Goal: find among 12 crystals that contain zinc a crystal whose effective hole mass is 0.237 mₑ, within 0.020 mₑ. Each candidate was calculated separately with PBEsol in VASP. The table below lists the band gap of each candidate, taken from earlier calculations.

```
candidate	structure	band gap (eV)
Mg2ZnCdTe4	Cm	1.4
Zn2GePbP4	I-4	0.4
Zn4Cd8Te4Se3S5	P1	0.6
ZnInPTe	R3m	0.5
Zn4Pb4SeS7	Cm	1.7
Zn8TeSeS6	Cm	0.9
Zn6As2PBr3	P1	0.3
Zn2Cd2TeSe2S	P2	0.6
ZnCdSe2	P-4m2	0.7
TiZnCu2S4	Pmn2_1	0.9
Zn2AlAuTe4	I-42m	0.7
Mg3Zn2Cd5Se4S6	P1	1.2
```

Earlier results had shown that, for crystals that contain zinc, the band gap and effective hole mass mostly rise together, a larger band gap going with a larger effective hole mass. This informed the choice.

The search began with Zn2GePbP4. Its effective hole mass was 0.104 mₑ.

The result fell short of the target, so we went to Zn4Cd8Te4Se3S5, whose band gap of 0.6 eV is larger. It gave 0.236 mₑ.

That matched the target of 0.237 mₑ, and no further crystals were checked.